Selection among films with (111) faces by work function

A crystal is sought among 11 films with (111) faces whose work function lies within 0.070 eV of 4.042 eV. The candidates are calculated in turn with PBE, run in VASP.

Earlier calculations give the following values of mean nearest-neighbour distance for the candidates.

\begin{tabular}{lrrr}
\hline
candidate & crystal structure & film & mean nearest-neighbour distance (Å) \\
\hline
Cs2TaCl6(111) & Fm-3m & 18.4 Å & 2.7114 \\
NbRu3(111) & Cu3Au type & 6.7 Å & 2.6763 \\
Co2Ru3(111) & – & 11 Å, Co at the surface & 2.5652 \\
InAg3(111) & Cu3Au type & 9.8 Å & 2.9674 \\
Fe3Ni3Pt2(111) & – & 9 Å, Ni at the surface & 2.5242 \\
Rh2Ru3(111) & – & 11 Å, Rh at the surface & 2.6564 \\
Ni2Cu3(111) & – & 10 Å, Ni at the surface & 2.5145 \\
La3Sn(111) & Cu3Au type & 11.7 Å & 3.4257 \\
Al3Ni(111) & Cu3Au type & 13.3 Å & 2.6080 \\
Lu2Al3Ga3(111) & – & 10 Å, Al at the surface & 2.9303 \\
Al3Ag(111) & Cu3Au type & 14.1 Å & 2.8639 \\
\hline
\end{tabular}

For films with (111) faces, earlier results suggest that a larger mean nearest-neighbour distance usually comes with a smaller work function, so the choice follows that trend.

We start with Cs2TaCl6(111), which gives 3.224 eV. The result is below the target. The next candidate should have a smaller mean nearest-neighbour distance, and Ni2Cu3(111) (mean nearest-neighbour distance 2.5145 Å) gives 5.129 eV. Linear estimate from the last two results: the target should lie at a mean nearest-neighbour distance near 2.6269 Å. The closest remaining candidate is Al3Ni(111), with 2.6080 Å. Its result is 4.009 eV. Its result lies within the tolerance, so this is the crystal that was looked for.